The task: among 14 crystals of space group Cmc2_1, find a crystal with a maximum zone-centre phonon frequency without LO shift of 865.1 cm⁻¹, within 30.0 cm⁻¹. SevenNet 0.13.0 with SevenNet-l3i5 calculates one candidate after another.

The following table collects the mean nearest-neighbour distance of the candidates, as earlier calculations give it.

```
candidate  mean nearest-neighbour distance (Å)
LaAsO4                                    1.91
LaTaN2F2                                  2.10
BaSrHgP2                                  2.83
Li4ZrS3O                                  2.18
YTaO4                                     2.02
Zn3Te2Se                                  2.59
Ga4CO4                                    1.90
Li4TiS3O                                  2.09
Ca2Nb2O7                                  2.01
La2Hf2O7                                  2.12
Si2P2O                                    1.90
La2Si2O7                                  1.86
LuTaO4                                    2.01
Ag2SiSe3                                  2.40
```

To choose among the candidates, the search uses what earlier results show for crystals of space group Cmc2_1, namely that a larger mean nearest-neighbour distance mostly comes with a lower maximum zone-centre phonon frequency without LO shift.

For La2Hf2O7, the first candidate, the calculated maximum zone-centre phonon frequency without LO shift is 752.4 cm⁻¹. This is too low, so the next candidate has a smaller mean nearest-neighbour distance: LuTaO4, with 2.01 Å. It gives 921.2 cm⁻¹. The last two points, on a straight line, place the target near a mean nearest-neighbour distance of 2.05 Å. We choose YTaO4, whose mean nearest-neighbour distance of 2.02 Å comes closest, and obtain 884.1 cm⁻¹. With this result, the search has found the crystal it needs.